# Screening crystals that contain lead for a wanted value of effective hole mass

I want to find, among 10 crystals that contain lead, one with an effective hole mass of 0.9 mₑ within 0.1 mₑ. Each candidate is calculated separately with GLLB-SC in GPAW. The geometries come from a prior relaxation with PBE. The table below shows the band gap for every candidate, taken from earlier calculations.

```
candidate           structure  band gap (eV)
CdPbTe2                   R3m           1.71
SiPbO3       cubic perovskite           3.17
PbZrO3                   Amm2           4.82
Mg3Sn2PbSe6              C2/m           1.18
Pb2SeS                  Fd-3m           1.15
HfGePb2N4                  Cm           3.33
CaTi2PbO6                P4mm           3.62
MgZnPbS3                 Imm2           1.40
PbBrCl                   Cmmm           4.56
Zn5PbSe6                 P3m1           1.75
```

Among crystals that contain lead, a larger band gap has mostly gone with a larger effective hole mass in earlier results, and this guides my choice. For Pb2SeS, my first candidate, I obtain 0.2 mₑ. The result is below the target. Next I try PbBrCl, whose band gap is larger (4.56 eV), and obtain 1.2 mₑ. A straight line through the last two results puts the target at a band gap of about 3.54 eV. Of the crystals left, CaTi2PbO6 comes nearest (3.62 eV), and it gives 0.9 mₑ. That matches the target of 0.9 mₑ within the tolerance, so I stop here.